### Exercise: setting the volume per atom of CrB2 (P6/mmm) by changing the biaxial strain in the (0001) plane

The goal is to find the biaxial strain in the (0001) plane that brings the volume per atom of CrB2 (P6/mmm) to 7.41 Å³, with a tolerance of 0.01 Å³. Each run is a PBEsol calculation in VASP 6.6.1. Keep in mind that runs exist for -1.5, 0, +1.5 and +3 % only.

The calculation at 0 % comes out at 7.39 Å³. At this point the result is too low, and stretching a crystal usually gives it more volume. The search therefore continues with +3 %, which yields 7.52 Å³.

With the target bracketed by 0 % and +3 %, the next setting is +1.5 %. It gives 7.41 Å³. That is close enough to the target of 7.41 Å³, and we stop after three runs.